**Candidates from crystals that contain titanium with a required Young's modulus**

This search goes through 10 crystals that contain titanium to find one with a Young's modulus of 211.2 GPa within 7.0 GPa. The calculations use PET-MAD-S 1.6 in UPET, one crystal at a time.

For each candidate, the mean nearest-neighbour distance is already known from previous calculations. The values are:

| candidate | structure | mean nearest-neighbour distance (Å) |
|---|---|---|
| TiAlAgRu | I-4m2 | 2.6478 |
| TiO2 | rutile | 1.9469 |
| Ti8Si7Ge | Fmmm | 2.6063 |
| Ti3Pd2 | I4/mmm | 2.6627 |
| TiRuGe | P4/nmm | 2.5799 |
| HfTiN2 | R3m | 2.0270 |
| Ti2IrMoSi4 | Pm | 2.4684 |
| HfTiAsC | P3m1 | 2.3313 |
| TiTa3C2 | C2/m | 2.1701 |
| TiC | zinc blende | 2.0423 |

In earlier results for crystals that contain titanium, crystals with a larger mean nearest-neighbour distance were mostly found to have a lower Young's modulus. This is taken into account when selecting the next candidate.

The search begins with TiRuGe. Its calculated Young's modulus is 194.2 GPa. The result lies below the target. We therefore move to a smaller mean nearest-neighbour distance and calculate Ti2IrMoSi4 (2.4684 Å), which yields 170.4 GPa. The step to Ti2IrMoSi4 increased the distance to the target. Clearly the mean nearest-neighbour distance does not account for everything, so we continue. To bring the value up, we go to a smaller mean nearest-neighbour distance. The candidate HfTiAsC, at 2.3313 Å, gives 208.4 GPa. This crystal therefore meets the requirement, which completes the search.